Using PET-OMat-S in UPET, the transverse speed of sound is calculated for candidates from 11 crystals of space group P4mm in turn until one lies within 0.03 km/s of 2.77 km/s. The following table gives the known mean atomic mass of each candidate.

```
candidate    mean atomic mass (u)
AlCuIrRu                     96.0
Ti2Ta2NiRu5                 102.2
MnCr3AlGa                    51.3
Al2CuPt                      78.1
Ta2CuRu                     131.6
MgFeCuMo                     59.9
Ti2CoCu                      54.6
MnFe2Ni8Pt                   69.3
Mn3Cd2Ni3C2                  59.0
MnFe3Pd2Pt2                 103.2
TiAlCoPt                     82.2
```

The candidates are crystals of space group P4mm. For such crystals of space group P4mm, earlier results link a higher mean atomic mass with a lower transverse speed of sound in most cases. The choice relies on this link. The search starts with Al2CuPt, which gives 1.81 km/s. Since the value is below the target, a crystal with a lower mean atomic mass is chosen next. This is Ti2CoCu (54.6 u), which gives 3.00 km/s. Joining the two most recent results by a straight line indicates a mean atomic mass of about 59.1 u. Among those left, Mn3Cd2Ni3C2 (59.0 u) lies nearest and gives 2.77 km/s. This crystal is the one that was looked for, and the search ends here.